Which of 11 crystals that contain platinum had a mean nearest-neighbour distance of 2.76 Å, to within 0.01 Å, was determined by calculating one candidate at a time with TPSS in VASP.

The table below gave the known mean atomic mass of each candidate.

| candidate | mean atomic mass (u) |
|---|---|
| NiPtSi2 (P2_1) | 77.49 |
| Mn2CoPt (P4/mmm) | 90.97 |
| Ni3PtSiPb (P3m1) | 101.07 |
| Al4CuPt3 (R3) | 94.59 |
| MnCoNiPt (Pmmm) | 91.91 |
| PtRh (P4/mmm) | 149.00 |
| Al4Pt3Rh (R3) | 99.51 |
| HfPt6Si6 (P6/mmm) | 116.73 |
| BaCdPt (P-6m2) | 148.27 |
| Al3Pt2 (P-3m1) | 94.22 |
| AgPt (CsCl type) | 151.48 |

The choice of candidates followed earlier results for crystals that contain platinum, in which a higher mean atomic mass mostly came with a larger mean nearest-neighbour distance. The search started with NiPtSi2, for which the result was 2.34 Å. Since the value was below the target, the search moved to a higher mean atomic mass with PtRh, at 149.00 u, which gave 2.74 Å. The result fell short of the target, and AgPt, whose mean atomic mass was 151.48 u, was chosen for its higher mean atomic mass. It gave 2.76 Å. This was the crystal that had been looked for, and the search ended.